## The minimum direct gap of Si5P6O25 (R-3) and the biaxial strain in the (0001) plane needed to reach a given value

Our aim is to find the biaxial strain in the (0001) plane at which Si5P6O25 (R-3) has a minimum direct gap of 5.506 eV, within 0.020 eV. To this end we carry out a series of PBE calculations in GPAW 26.7.0. The only settings at which we can run the calculation are 0, +1.2, +2.4 and +3.6 %.

Starting at +2.4 %, we obtain 5.391 eV. Since the result is too low and one point does not reveal the direction, we try +3.6 % next and obtain 5.229 eV. The straight line through the two most recent runs crosses the target at about +1.5 %. Taking the closest available setting, +1.2 %, we find 5.515 eV. The result therefore lies close enough to the target of 5.506 eV, and we stop after three runs.

It is helpful to see the whole sequence at once, so the table below gives each run described above in the order in which it was carried out.

| strain (%) | minimum direct gap (eV) |
|---|---|
| 2.4 | 5.391 |
| 3.6 | 5.229 |
| 1.2 | 5.515 |